Share of As replaced by P required for a given lattice parameter b of As3H5O10 (P-1)

The question is which share of As replaced by P gives As3H5O10 (P-1) a lattice parameter b of 5.53 Å, allowing 0.01 Å. It is settled by r2SCAN+D3(BJ) calculations in VASP. Runs exist for 0, 33.3, 66.7 and 100 % only.

At 100 %, the starting point, the result is 5.51 Å. Too low a value at the very first setting, which lies at one end of the range, leaves settings on one side only. Of these, 66.7 % is tried next and gives 5.54 Å. The search is complete after two runs, since the result lies within the tolerance.